Locating a crystal with a set maximum zone-centre phonon frequency without LO shift among crystals of space group Immm

This report covers a search among 9 crystals of space group Immm for a maximum zone-centre phonon frequency without LO shift of 670 cm⁻¹ within 20 cm⁻¹. Each candidate is calculated separately with PBEsol in Quantum ESPRESSO 7.5.

Table of volumes per atom for all candidates, taken from earlier calculations:

```
candidate,volume per atom (Å³)
Y2Sc3N5,12.42
MgPb2S3,23.05
PtRu2,13.85
YSc2N3,12.23
FeW2B2,10.11
Al2Cu,14.22
Au2Pt,16.23
Y2ScN3,13.28
SrS2,25.52
```

Among crystals of space group Immm, a larger volume per atom has mostly gone with a lower maximum zone-centre phonon frequency without LO shift in earlier results, and the search uses this to choose the next candidate. SrS2 is calculated first and gives 464 cm⁻¹. This is too low, so a crystal with a smaller volume per atom is next: MgPb2S3, with 23.05 Å³. It gives 249 cm⁻¹. The value for MgPb2S3 went the wrong way, which shows that volume per atom is not all that counts. The search proceeds. Since the result is below target, YSc2N3 is chosen for its smaller volume per atom of 12.23 Å³. It gives 549 cm⁻¹. Since the result is below target, FeW2B2 is chosen for its smaller volume per atom of 10.11 Å³. It gives 666 cm⁻¹. The search ends here with this crystal. Total: four runs.